### Setting the lattice parameter a of AlSb (zinc blende) through the pressure

The question is at which pressure the lattice parameter a of AlSb (zinc blende) reaches 6.1309 Å, within 0.0070 Å. It is answered by calculations with WC in SIESTA 5.4.2. At settings other than 0, 0.5, 1 and 2 GPa, no runs could be done.

The first run, at 0.5 GPa, gives 6.1641 Å. It is known that pressure usually shortens the lattice parameters. With the current value too high, the search therefore moves to 2 GPa, where the result is 6.1122 Å. A straight line fitted through the two latest points meets the target near 1.46 GPa. The closest setting available, 1 GPa, yields 6.1460 Å. The target of 6.1309 Å falls between the results for 1 GPa and 2 GPa, two adjacent settings, and outside the tolerance of both. The result for 1 GPa, 6.1460 Å, is the closer. Connecting the two results by a straight line gives about 1.45 GPa as the point where the target is reached.